### Screening crystals of space group P3m1 for a target minimum direct gap

This memo tracks a search over 8 crystals of space group P3m1. Target minimum direct gap: 1.5 eV, within 0.1 eV. Runs use HSE06 in the unnamed code, one crystal at a time. Geometry relaxation was done with a different method, LDA, before these calculations.

Candidates and their known mean atomic mass:

```
candidate,mean atomic mass (u)
CaZnO2,34.36
Al2GaP3,36.10
ZnCdO2,52.45
Al2InP3,43.62
In2AsP,83.88
Ga2AsP,61.34
NaGaO2,31.18
Si2Ge3Sn,65.46
```

Earlier results on crystals of space group P3m1 are used here. In that group, the minimum direct gap is mostly smaller where the mean atomic mass is higher.

Run 1 is CaZnO2. The minimum direct gap comes out at 3.4 eV.

The result is above target. We move to a higher mean atomic mass and pick Si2Ge3Sn (65.46 u). Result: 0.5 eV.

The last two results, on a straight line, point to a mean atomic mass of about 54.74 u. ZnCdO2 (52.45 u) is nearest and gives 1.5 eV.

This crystal fits the target 1.5 eV. The search ends here, after three runs.